Calculations with PBE in the unnamed code were used to find the thickness of a film with (11-20) faces that brought the ionisation energy of NaLaSeO (R3m) to 4.9 eV, within 0.1 eV. We could run the calculations at 4, 8, 12 and 16 Å, and at no other settings.

Started at 16 Å. Result: 4.0 eV. The result of the first run, made at an end of the range of settings, was too low. That left only the settings on one side. 12 Å was tried next and gave 4.1 eV. Since the last step had not gone far enough, the next run went further, to 8 Å, and gave 4.6 eV. The last step went the right way but not far enough, so the next run was at 4 Å, further on. It gave 4.8 eV. The search ended here, since the result was inside the tolerance. Total: four runs.